### A search among crystals that contain nickel for a given band gap

We searched among 8 crystals that contain nickel for one with a band gap of 4.715 eV, within 0.040 eV, calculating the band gap with PBE0 in VASP for one candidate at a time. Prior to these calculations, the crystal structures were relaxed with r2SCAN.

The known values of the mean atomic mass for the candidates are collected in the following table.

```
candidate	mean atomic mass (u)
NiWPb2O6 (Fm-3m)	75
Ba2NiWO6 (Fm-3m)	61
Ta2NiO6 (P4_2/mnm)	57
RbNiCl3 (P6_3/mmc)	50
NiCO3 (R-3c)	24
Na2CrNiF7 (Imma)	26
La4NiO8 (Cmmm)	57
Sr2NiWO6 (Fm-3m)	51
```

For crystals that contain nickel, a higher mean atomic mass has mostly been found alongside a smaller band gap in earlier results, which informed the order in which candidates were examined.

The initial calculation, for RbNiCl3, gives 4.771 eV.

This is above the target, so we turned to a crystal with a higher mean atomic mass, namely Sr2NiWO6 (51 u), which gives 4.730 eV.

With agreement within the tolerance, this crystal is the one sought, found after two runs.